The aim is to find, among 11 crystals of space group P1, a crystal whose volume per atom equals 22.9 Å³ to within 0.6 Å³. Candidates are evaluated successively by PBEsol+D3 calculations with SIESTA 5.4.2. The mean atomic mass of each candidate, already known, is listed below.

| candidate | mean atomic mass (u) |
|---|---|
| GeSnTe3S | 101.0 |
| GaAg2BTe3Se | 94.8 |
| AlIn4SbAsP3 | 77.6 |
| La2B4BrClO8 | 35.3 |
| Ga6Sb2As3P | 76.5 |
| MgZn2CdO4 | 41.4 |
| Ga6AsP4N | 52.6 |
| AlIn4SbAs3P | 86.4 |
| GaAg2BTeSe3 | 82.6 |
| Ga6Sb2AsP3 | 69.1 |
| Al2In4SbAs3P2 | 76.8 |

The choice of the next candidate is informed by earlier results for crystals of space group P1, in which the volume per atom tends to be larger where the mean atomic mass is higher.

The search starts with AlIn4SbAs3P, which gives 27.4 Å³.

The value lies above the target. The next candidate, Ga6Sb2AsP3, has a lower mean atomic mass of 69.1 u and gives 23.1 Å³.

This crystal is therefore the one sought, and the search ends after two runs.